For Mo4Te7Se (P3m1), which biaxial strain in the (0001) plane gives a mean nearest-neighbour distance of 2.6935 Å, within 0.0010 Å? I find out by running rev-vdW-DF2 calculations in Quantum ESPRESSO. Runs are available at -3.6, -2.4, -1.2 and 0 % and at no other setting.

I begin with -1.2 %, which yields 2.7005 Å.

With the value too high, I look at what we know: stretching a crystal usually moves its atoms apart. This points me to -2.4 %, and that run gives 2.6937 Å. This is within the tolerance of the target, so I stop here after two runs.